For NiSi2 (fluorite), the strain along [001] under uniaxial stress is sought at which the Fermi velocity comes to 6.57 ×10⁵ m/s, within 0.01 ×10⁵ m/s. Each run is a calculation with PBE in FLEUR. The crystal structures had been relaxed beforehand with PBEsol. The set of settings at which calculations were possible is limited to -2.25, -1.5, -0.75 and 0 %.

The starting point is 0 %, for which the calculation returns 6.63 ×10⁵ m/s. A value that is too high at an extreme setting leaves only one direction open. Accordingly, -0.75 % was examined next, and it gave 6.61 ×10⁵ m/s.

A straight line through the last two results reaches the target at about -2.25 %. The nearest available setting is -2.25 %, which gives 6.53 ×10⁵ m/s. A linear estimate from the last two runs places the target near -1.50 %. The closest setting that can be used is -1.5 %, and there the value is 6.57 ×10⁵ m/s. The result is therefore within the tolerance, and the search concludes.